## Co11Rh (Pmm2): setting the lattice parameter b with the pressure

The question here is at which pressure the lattice parameter b of Co11Rh (Pmm2) reaches 11.688 Å, within 0.010 Å. We answer it with PBEsol calculations in VASP. The available settings are limited to 0, 5, 10, 15 and 20 GPa.

Starting at 0 GPa, the result is 11.979 Å.

Our current value is too high, and pressure usually shortens the lattice parameters. The search therefore moves to 5 GPa, which gives 11.897 Å.

The last two runs, joined by a straight line, put the target at roughly 17.7 GPa. At 20 GPa, the closest setting to that, the result is 11.690 Å.

The result is close enough to the target, so we are done after three runs.